Calculations with PBE in GPAW 26.7.0 are used to determine the pressure at which TaV2 (cubic Laves) attains a mean nearest-neighbour distance of 2.646 Å, to within 0.001 Å. It should be kept in mind that the available settings are restricted to 0, 2, 4 and 6 GPa, and no calculation can be performed between or beyond them.

We begin at 0 GPa, where the calculation gives 2.671 Å. It is known that pressure usually brings the atoms closer together. With the current value too high, this fixes the side on which the search must continue, and the run with 2 GPa returned 2.662 Å. A linear estimate from the last two results places the target at about 5.6 GPa, so the next run is made at 6 GPa, the closest setting available, and gives 2.646 Å. The result falls within the tolerance of the target, and the search is complete after three runs.